On the pressure required for a given volume per atom in Zr2Ni (I4/mcm)

Using VASP 6.6.1 and PBEsol, a series of runs was performed on Zr2Ni (I4/mcm) to locate the pressure at which its volume per atom equals 16.975 Å³ within 0.040 Å³. Results can be obtained at 0, 2, 4 and 6 GPa, but not at intermediate or further settings.

The first run, at 0 GPa, gives 17.695 Å³. So far the value is too high. It is known that pressure lowers the volume per atom. The search therefore continues with 4 GPa, and the result is 17.183 Å³. The last two runs, joined by a straight line, point to approximately 5.6 GPa. At 6 GPa, the closest available setting, the value is 16.952 Å³. The tolerance is satisfied with this run, which concludes the search after three runs.